**Finding the share of Ca replaced by Sr that gives CaGaGeH (P3m1) the required density**

To find the share of Ca replaced by Sr that gives CaGaGeH (P3m1) a density of 5.14 g/cm³ (within 0.03 g/cm³), we ran a series of SevenNet-0+D3(BJ) calculations in SevenNet. Keep in mind that the calculations are available at 0, 33.3, 66.7 and 100 % and at no other settings.

A first calculation at 66.7 % returns 4.94 g/cm³. The value is below the target. With only one point we cannot tell the direction, so we try 0 %, which gives 4.48 g/cm³. A linear estimate from the last two runs puts the target near 96 %. We run at 100 %, the closest available setting, and get 5.14 g/cm³. With 5.14 g/cm³ at 100 %, the value is close enough to 5.14 g/cm³, and the search ends.